### Finding the right pressure for a chosen mean nearest-neighbour distance in SnSb (P6/mmm)

The question here is which pressure brings the mean nearest-neighbour distance of SnSb (P6/mmm) to 2.9757 Å, within 0.0050 Å. We answer it with LDA calculations in CP2K 2026.2. The possible settings are 0, 1.5, 3 and 6 GPa. Runs at other values are not an option.

A first calculation at 1.5 GPa yields 2.9978 Å.

The value so far is too high. Since pressure usually brings the atoms closer together, the next setting to try is 3 GPa, which gives 2.9739 Å.

That is within the tolerance, so the search ends here after two runs.

An interpolation between the runs suggests that exactly 2.9757 Å would come at about 2.89 GPa.